Search over biaxial strain in the (001) plane for a target strain normal to the plane in FeNi2Pt3 (P2/m)

At which biaxial strain in the (001) plane does the strain normal to the plane of FeNi2Pt3 (P2/m) reach -0.79 %, within 0.10 %? Calculations with PBEsol in VASP answer this question. Calculations can only be run at -1.6, -0.8, +0.8 and +1.6 %.

A first run at -0.8 % results in 0.62 %. Because a crystal that is stretched in a plane usually gets thinner across it, a value that is too high calls for a move toward +1.6 %. The run there gives -1.15 %. The last two runs, joined by a straight line, point to about +1.11 %. Taking the nearest setting, +0.8 %, gives -0.58 %. The search ends without a match. Between +0.8 % and +1.6 %, which are neighbours among the available settings, the target of -0.79 % is bracketed, yet both results miss the tolerance. The nearer one belongs to +0.8 % (-0.58 %), and linear interpolation puts the target at about +1.09 %.